# Search over biaxial strain in the (001) plane for a chosen density of Ge (P4_32_12)

This search looks for the biaxial strain in the (001) plane at which the density of Ge (P4_32_12) equals 5.79 g/cm³ within 0.01 g/cm³. Each run is an HSE06 calculation in VASP 6.6.1. Calculations can be run at -0.5, 0, +0.5 and +1 %, but not at values in between or beyond these.

My first run is at 0 % and gives 5.82 g/cm³. At this point the result was too high. It is known that stretching a crystal usually lowers its density, so the next run used +1 % and gave 5.76 g/cm³. A straight line through the last two runs reaches the target at about +0.50 %. The nearest available setting is +0.5 %, which gives 5.79 g/cm³. With that, the target is met and no further runs are needed.